Search over strain along [11-20] under uniaxial stress for MgIBr (P3m1): the transverse strain should come to 0.38 % within 0.04 %. Calculations: LDA, GPAW. Calculations can be done at -1.6, -0.8, +0.8 and +1.6 % only.

The first run, at −0.8 %, gives 0.22 %.

So far the result is too low. Because a crystal that is stretched in one direction usually shrinks across it, the search moves to −1.6 %. The result there is 0.40 %. This is within the tolerance, so the search ends.